We seek the strain along [100] under uniaxial stress for which the calculated minimum direct gap of Ga3AlAs4 (I-42m) equals 0.609 eV within 0.008 eV. All runs use rev-vdW-DF2 in VASP 6.6.1. The crystal structures were relaxed beforehand with PBEsol. Only the settings 0, +1, +2 and +3 % can be computed.

The first run, at 0 %, gives 0.661 eV. An extreme setting was used first, and the value it produced is above the target. Because no setting lies further out, the search proceeds inward to +1 %, which gives 0.609 eV. The result lies within the tolerance of the target value, and the search stops after two runs.